Among 12 crystals of space group Cmmm, we look for one whose Young's modulus comes to 199 GPa, with a tolerance of 9 GPa. We compute the Young's modulus candidate by candidate, using MACE-MPA-0 in MACE 0.3.16.

The following table shows the volume per atom of the candidates, which earlier calculations provide.

```
candidate  volume per atom (Å³)
Co3Ni2Ru5                 12.43
Fe2CoPt                   12.99
ZrGeO4                    11.53
GaFe5                     12.16
ZrSiO4                    10.55
ZrSnO4                    13.05
CaZr2PbO6                 14.17
Fe5CuPt2                  13.10
Mn2Ni5Pt                  12.16
CeNi4Pb                   16.23
BaNi2AsP                  19.45
CuGe3Te4                  25.48
```

Earlier results show a trend for crystals of space group Cmmm. When their volume per atom is larger, their Young's modulus is mostly lower, so I let this guide the choice. For the first candidate, ZrSnO4, we obtain 221 GPa. With the result above the target, we turn to a larger volume per atom. The candidate CaZr2PbO6 has a volume per atom of 14.17 Å³ and gives 194 GPa. The search stops here, after two runs, because this crystal meets the target closely enough.